Finding the thickness of a film with (10-10) faces at which ZnSe (wurtzite) reaches a chosen electron affinity

For ZnSe (wurtzite), we look for the thickness of a film with (10-10) faces that brings the electron affinity to 3.71 eV, allowing a tolerance of 0.03 eV. Each run is a calculation with HSE06+D3(BJ) in VASP. For the structures themselves we relied on a previous relaxation with PBE. It is worth stating the constraint explicitly: the only settings available for runs are 3.5, 7, 10.5 and 14 Å.

The first run, at 10.5 Å, gives 3.62 eV. That is too low, and from one run we cannot tell which way to go. So we try 3.5 Å as well, which gives 3.11 eV. Since the change went the wrong way, the next run goes to the other side, at 14 Å, and yields 3.70 eV. That lies within the tolerance of the target, so the search ends here.

For reference, all of these runs are collected here in the order they were carried out.

```
thickness (Å)	electron affinity (eV)
10.5	3.62
3.5	3.11
14	3.70
```